At what biaxial strain in the (0001) plane does the volume per atom of Zr2HfTi2N5 (R3m) reach 10.62 Å³, within 0.02 Å³? Calculations with PBEsol in Quantum ESPRESSO 7.5 answer this. Calculations can be done for -1.5, -0.75, 0, +0.75 and +1.5 % and for no other setting.

A first calculation at 0 % gives 10.73 Å³. So far the result is too high. We know that stretching a crystal usually gives it more volume. That points to −0.75 %, which gives 10.63 Å³. This is within the tolerance. The search ends.